Searching films that contain hafnium for a wanted density of states near the Fermi level

Here it is shown how one of 12 films that contain hafnium can be found with a density of states near the Fermi level within 0.1 states/eV per atom of 0.8 states/eV per atom. Each calculation is made with PBEsol in the unnamed code and covers a single candidate.

Earlier calculations have provided the mean nearest-neighbour distance of all candidates. They are collected in the following table.

```
candidate	crystal structure	film	mean nearest-neighbour distance (Å)
Hf3N2(11-20)	R-3m	8.0 Å	2.13
HfNi2Si2(100)	I4/mmm	7.4 Å	2.33
HfCr2(10-10)	P6_3/mmc	4.3 Å	2.40
HfB2(10-11)	P6/mmm	6.4 Å	1.98
Hf4TiN5(110)	I4/mmm	8.9 Å	2.13
Hf2Si(100)	I4/mcm	9.8 Å	2.68
HfNbCN(11-20)	R3m	7.9 Å	2.12
ZrHfCN(11-20)	R3m	8.1 Å	2.18
HfTaNbC3(110)	I4mm	4.5 Å	2.17
HfTi3(100)	Imm2	9.0 Å	2.79
HfTa2Si3C6(11-20)	–	10 Å, Hf at the surface	1.92
HfCo2Si2(100)	I4/mmm	5.5 Å	2.31
```

Among films that contain hafnium, a larger mean nearest-neighbour distance has mostly been found together with a higher density of states near the Fermi level in earlier results. The search is guided by this rule.

To begin with, the density of states near the Fermi level of ZrHfCN(11-20) is calculated. It is 0.3 states/eV per atom. This result is too low, so a crystal with a larger mean nearest-neighbour distance is chosen next: Hf2Si(100), whose mean nearest-neighbour distance is 2.68 Å. It gives 0.7 states/eV per atom. This crystal is therefore the one that was looked for, and the search is complete.